The question here is simple: which shear strain between [11-20] and [0001] gives CoRu (R-3m) a mean nearest-neighbour distance of 2.556 Å, to within 0.002 Å? We answer it step by step with MACE-MPA-0 calculations in MACE. Runs are possible at 0, +1.12, +2.25 and +3.38 %, and at no other settings in between or beyond these.

At +1.12 %, the first run comes out at 2.579 Å. This is above the target. To see which way to move, we need a second run, so we try +2.25 % and get 2.567 Å. Fitting a straight line to the last two runs puts the target at about +3.3 %. Running at the nearest available setting, +3.38 %, we obtain 2.555 Å. That is close enough to the target of 2.556 Å, and we can stop.